Task: among 11 crystals of space group P-62m, find one with a Young's modulus of 50 GPa ± 10 GPa. Each candidate is calculated separately with PET-OMAD-S in UPET 0.3.1. The volume per atom of each candidate is known from earlier calculations:

| candidate | volume per atom (Å³) |
|---|---|
| TaV5N6 | 8.7 |
| NaLi5 | 22.9 |
| Cs5NaSe3 | 43.8 |
| TiPt6Si2 | 14.7 |
| Rh5Mo | 13.7 |
| Ti3Ta3Si2B | 14.8 |
| CaHgAs | 23.3 |
| YGaGe | 20.2 |
| SrAs | 29.9 |
| Mg5Cd | 21.5 |
| PdMoGe | 14.8 |

In earlier results for crystals of space group P-62m, volumes per atom and Young's moduli mostly move in opposite directions: a larger volume per atom, a lower Young's modulus. The selection follows this trend. We start with NaLi5 and obtain 10 GPa. Too low, so next comes a crystal with a smaller volume per atom: YGaGe, at 20.2 Å³. It gives 61 GPa. The linear estimate is a volume per atom of about 20.8 Å³. Of the remaining candidates, Mg5Cd comes closest with 21.5 Å³, and it gives 50 GPa. This crystal is the one sought, and the search ends here.